## Which of the crystals with the wurtzite structure has the wanted lattice thermal conductivity at 300 K

So here's the problem: of 11 crystals with the wurtzite structure, which one has a lattice thermal conductivity at 300 K of 493 W/(m K), to within 10 W/(m K)? We'll compute the lattice thermal conductivity at 300 K one candidate at a time, with PBEsol in GPAW.

So before starting, here is the transverse speed of sound of each candidate, as found in earlier calculations.

| candidate | transverse speed of sound (km/s) |
|---|---|
| AlN | 6.03 |
| ZnSe | 2.30 |
| MgS | 2.92 |
| CdTe | 1.55 |
| MgSe | 2.10 |
| InP | 2.59 |
| BeTe | 2.80 |
| GeC | 5.08 |
| ZnTe | 2.04 |
| SiC | 7.56 |
| ZnO | 2.64 |

The choice is guided by earlier results for crystals with the wurtzite structure, in which a higher transverse speed of sound mostly came with a higher lattice thermal conductivity at 300 K.

So we try InP first, and the lattice thermal conductivity at 300 K is 57 W/(m K).

The result is below the target, so we pick a crystal with a higher transverse speed of sound, namely SiC at 7.56 km/s, and get 489 W/(m K).

This result falls within the tolerance, which makes this crystal the one being looked for.